Using MACE at the MACE-MPA-0 level, I search 13 crystals of space group P2_1/c for a mean nearest-neighbour distance of 1.479 Å, with a tolerance of 0.030 Å, calculating one candidate at a time.

The mean atomic mass is already known for every candidate and is listed below.

```
candidate,mean atomic mass (u)
NbGaO4,37.77
NbAlO4,30.65
TiVO4,27.13
CoAs2,69.59
LiLa2RuO6,48.18
Ti2SiGe,49.11
CuTe2Br,99.66
MgSiO3,20.08
ZrTiO4,33.85
BaPO3,43.26
TiSiO4,23.32
GeSnSe4,84.54
RbPH2O4,22.81
```

Earlier results for crystals of space group P2_1/c show that those with a higher mean atomic mass mostly have a larger mean nearest-neighbour distance. I use this trend to guide the choice of the next candidate.

1. I begin with GeSnSe4 and find a mean nearest-neighbour distance of 2.562 Å.
2. The result exceeds the target. I therefore choose RbPH2O4, whose mean atomic mass is lower at 22.81 u, and obtain 1.462 Å.

I therefore take this crystal as the one I was looking for, since its result meets the target within the tolerance. In total I made two runs.